Among 9 crystals of space group P4/mmm, we looked for one with a maximum zone-centre phonon frequency without LO shift of 215.4 cm⁻¹, within 20.0 cm⁻¹. The maximum zone-centre phonon frequency without LO shift was calculated with SevenNet-l3i5 in SevenNet, candidate by candidate. The table below lists the known mean atomic mass of each candidate.

| candidate | mean atomic mass (u) |
|---|---|
| SnPbSeO2 | 87 |
| TaAl2Cu | 75 |
| CoNi6Pd | 65 |
| FePd6Pt | 111 |
| Ba2HfVO6 | 60 |
| KRu2BiO6 | 55 |
| Al2CoRh | 54 |
| InAgO | 80 |
| La2TiNiO6 | 48 |

For crystals of space group P4/mmm, earlier data linked mean atomic mass and maximum zone-centre phonon frequency without LO shift. A higher mean atomic mass mostly came with a lower maximum zone-centre phonon frequency without LO shift. That guided which candidate we tried.

The search began with La2TiNiO6, which gave 657.3 cm⁻¹. Above the target. A crystal with a higher mean atomic mass was needed. We took SnPbSeO2 (87 u), which gave 495.6 cm⁻¹. This was too high. We picked FePd6Pt, with a higher mean atomic mass of 111 u. The result was 198.5 cm⁻¹. That result lay within the tolerance. This was the crystal looked for, found after three runs.